## Picking one of the crystals of space group P4mm that contain oxygen by its refractive index

Here is the question. Which of these 9 crystals of space group P4mm that contain oxygen has a refractive index of 2.556, within 0.020? We calculate the refractive index one candidate at a time, with PBEsol in VASP. The table below lists the band gap for each candidate. These values come from earlier calculations.

```
candidate,band gap (eV)
HfSnO3,1.316
MoTeO6,0.321
TiSnO3,0.882
BaSrTi2O6,1.782
TiPbSO2,0.866
MgHfO3,1.975
Ca2TiSnO6,2.050
ZrSnO3,1.267
SrZrO3,3.328
```

For crystals of space group P4mm that contain oxygen, a larger band gap mostly goes with a lower refractive index. That is what earlier results show. So it guides which candidate we pick. The search begins with TiPbSO2. Its refractive index is 3.000. Too high. We move to MgHfO3, whose band gap is larger at 1.975 eV. That gives 1.979. A linear estimate from the last two points says the band gap should be about 1.348 eV. The closest remaining candidate is HfSnO3, with 1.316 eV. Its result is 2.532. Use the last two results for a linear estimate. It gives a band gap near 1.287 eV. The best match left is ZrSnO3, at 1.267 eV, which gives 2.554. That result falls inside the tolerance. The search ends here with this crystal, after four runs.